# Screening crystals of three elements by mean nearest-neighbour distance

Goal: among 9 crystals of three elements, one with a mean nearest-neighbour distance of 2.1519 Å, within 0.0200 Å. The mean nearest-neighbour distance is calculated per candidate with PET-OMAD-S in UPET.

Each candidate's mean atomic mass is already available. The table lists it.

| candidate | structure | mean atomic mass (u) |
|---|---|---|
| MgHgS2 | P-4m2 | 72.3 |
| TaNbS5 | Pm | 62.0 |
| K3LiI4 | Pm-3m | 79.0 |
| LaPd2Sb2 | P4/nmm | 119.1 |
| Sc4SbAs3 | Pm-3m | 65.8 |
| Ti2SiC | P2_1/m | 34.0 |
| Al2BiP | R3m | 73.5 |
| Zn5CdTe6 | P31m | 100.4 |
| Zr4Co7Ge6 | Im-3m | 71.4 |

Earlier results for crystals of three elements suggest a rule. Those with a higher mean atomic mass mostly show a larger mean nearest-neighbour distance, and this steers the choice.

The first candidate is Zr4Co7Ge6. Its mean nearest-neighbour distance comes out as 2.4895 Å.

Since the value is above the target, the next choice is TaNbS5, whose mean atomic mass is lower at 62.0 u. The result is 2.3629 Å.

We need a lower value and therefore a lower mean atomic mass. The next candidate, Ti2SiC (34.0 u), yields 2.1550 Å.

This is the crystal the search was looking for.